## Strain along [11-20] under uniaxial stress and the volume per atom of AlCuAg2 (P3m1)

At which strain along [11-20] under uniaxial stress does the volume per atom of AlCuAg2 (P3m1) reach 15.895 Å³, within 0.007 Å³? Calculations with EAM in LAMMPS answer this. We can compute results at -1.6, -0.8, 0, +0.8 and +1.6 %, and at no other setting.

The first run, at 0 %, gives 15.827 Å³. The current result is too low. Because stretching a crystal usually gives it more volume, the search turned to +1.6 %, which gave 15.893 Å³. This meets the target of 15.895 Å³ within the tolerance. The search ends after two runs.